This section seeks the share of Cl replaced by S that brings the maximum atomic spin moment of RbVCl3 (P6_3/mmc) to 2.27 μB, within 0.02 μB. The calculations are done with r2SCAN in VASP. The crystal structures had been relaxed beforehand with PBE. Only the settings 0, 5.56, 8.33 and 16.67 % were available for the runs.

At 8.33 %, the first run yields 2.57 μB. The value is too high. Which way to move is not yet known from one run, so 0 % is tried next and gives 2.65 μB. Moving away from the target means the other side must be tried, so a run is made at 16.67 %, which yields 2.28 μB. The tolerance is satisfied at this point, which concludes the search.

The complete set of runs, arranged in the order in which they were made, is given in the table that follows.

```
share replaced (%)  max. spin moment of an atom (μB)
8.33                                            2.57
0                                               2.65
16.67                                           2.28
```